**Share of O replaced by S as a control on the volume per atom of YAuO2 (R-3m)**

Using PBEsol in the unnamed code, we look for the share of O replaced by S that brings the volume per atom of YAuO2 (R-3m) to 20.648 Å³, allowing a tolerance of 0.300 Å³. No settings other than 0, 25, 50, 75 and 100 % were considered in the runs.

At 0 %, the initial run returns 16.169 Å³.

With the extreme setting already giving too low a value, the search can only proceed in one direction. The next run therefore uses 50 %, and the value it gives is 20.034 Å³.

That moved toward the target without reaching it. Continuing in the same direction to 75 % gives 20.845 Å³.

With the result now inside the tolerance, the search ends. It required three runs in all.

An interpolation between the runs places the exact value of 20.648 Å³ near 68.9 %.